# Which of the crystals of three elements has the transverse speed of sound we want

Let's search 12 crystals of three elements for one whose transverse speed of sound comes to 2.79 km/s, within 0.08 km/s, calculating one candidate at a time with MACE-MPA-0 in MACE. Here is the mean nearest-neighbour distance for every candidate, taken from earlier calculations:

| candidate | structure | mean nearest-neighbour distance (Å) |
|---|---|---|
| CoPtSi2 | Pmc2_1 | 2.302 |
| MnZn4Ni3 | P4/mmm | 2.539 |
| Li2VSe2 | P-4m2 | 2.548 |
| MnReSb8 | P1 | 2.642 |
| Ta2Zn2O7 | Fd-3m | 2.044 |
| BaSr5O6 | P-62m | 2.570 |
| Fe2CoPt | P-6m2 | 2.544 |
| TaNb7P8 | Fmm2 | 2.513 |
| TaNbO4 | Pmn2_1 | 1.992 |
| HfTiC2 | P4/mmm | 2.257 |
| SiSn3O8 | P2 | 1.913 |
| NaCuO | P4/mmm | 2.044 |

Earlier results for crystals of three elements show that those with a larger mean nearest-neighbour distance mostly have a lower transverse speed of sound, so we use that to choose. The first candidate is TaNbO4, and it gives 2.99 km/s. The value is too high. A crystal with a larger mean nearest-neighbour distance is taken next, Ta2Zn2O7 (2.044 Å), and gives 3.14 km/s. Here the rule of thumb fails, since Ta2Zn2O7 ends up further from the target, so something besides the mean nearest-neighbour distance plays a part. Because the value is too high, the search turns to HfTiC2, which has a larger mean nearest-neighbour distance (2.257 Å). The calculation gives 4.61 km/s. That didn't go as expected. With HfTiC2 we landed further from the target, so clearly the mean nearest-neighbour distance isn't all that matters. As the result lay above the target, MnReSb8 was taken next for its larger mean nearest-neighbour distance of 2.642 Å, and it gave 1.91 km/s. A linear estimate from the last two results suggests a mean nearest-neighbour distance of roughly 2.517 Å. The nearest remaining candidate is TaNb7P8, with 2.513 Å, and it gives 3.98 km/s. Taking a straight line through the last two results, the target lands at a mean nearest-neighbour distance near 2.587 Å, so we try BaSr5O6, at 2.570 Å, and get 2.76 km/s. That matches 2.79 km/s, so the search ends here after six runs.